The question here is which biaxial strain in the (100) plane gives Co2Ni3Pd3Ge8 (Pm) a mean nearest-neighbour distance of 2.414 Å, within 0.001 Å. It is answered by a series of SevenNet-0 calculations in SevenNet. Calculations are available only at the settings -0.8, 0, +0.8 and +1.6 %.

Starting at 0 %, the calculation produces 2.417 Å. At this stage the value was too high. It is known that stretching a crystal usually moves its atoms apart. The search therefore turned to −0.8 %, and the result was 2.414 Å. The result falls within the tolerance, which ends the search after two runs.